# Finding the biaxial strain in the (0001) plane that gives GaN (wurtzite) a chosen band gap

This section searches for the biaxial strain in the (0001) plane that brings the band gap of GaN (wurtzite) to 1.83 eV, to within 0.01 eV, using PBEsol calculations in VASP 6.6.1. Runs are possible at -1.6, -0.8, 0, +0.8 and +1.6 %, and not at any setting in between.

A first run is made at 0 %. It gives 1.90 eV. The value is too high, but one run alone does not show the direction. A run at +0.8 % follows and gives 1.83 eV. Since this falls within the tolerance, the search is complete after two runs.